Among 9 films with (11-20) faces, we look for an ionisation energy of 4.98 eV within 0.05 eV. Candidates are run one after another, with PBEsol in GPAW 26.7.0. For each candidate, the band gap is known from earlier calculations:

| candidate | crystal structure | film | band gap (eV) |
|---|---|---|---|
| Pb2TeS(11-20) | P3m1 | 6.5 Å | 0.46 |
| AlInO3(11-20) | R3c | 7.7 Å | 1.79 |
| AlP(11-20) | wurtzite | 7.7 Å | 1.80 |
| MgZnHgS3(11-20) | P3m1 | 6.0 Å | 1.98 |
| In2SbN(11-20) | R3m | 3.9 Å | 0.97 |
| CdSiAs2(11-20) | R3m | 4.1 Å | 1.09 |
| BaAlSiH(11-20) | P3m1 | 4.3 Å | 0.55 |
| AlInSbAs(11-20) | P3m1 | 8.6 Å | 1.17 |
| NaAuSe(11-20) | P6_3/mmc | 8.8 Å | 1.98 |

We use a trend from earlier results for films with (11-20) faces: where the band gap is larger, the ionisation energy is mostly higher.

1. The search begins with AlInO3(11-20). The result is 6.62 eV.
2. Since the result is too high, the next candidate has a smaller band gap: BaAlSiH(11-20), at 0.55 eV, giving 3.66 eV.
3. From the last two results, a straight line gives about 1.10 eV for the band gap. We take CdSiAs2(11-20) (1.09 eV) and get 5.44 eV.
4. The linear estimate is a band gap of about 0.95 eV. The closest remaining candidate is In2SbN(11-20), at 0.97 eV, which gives 4.98 eV.

That matches 4.98 eV. The search ends after four runs.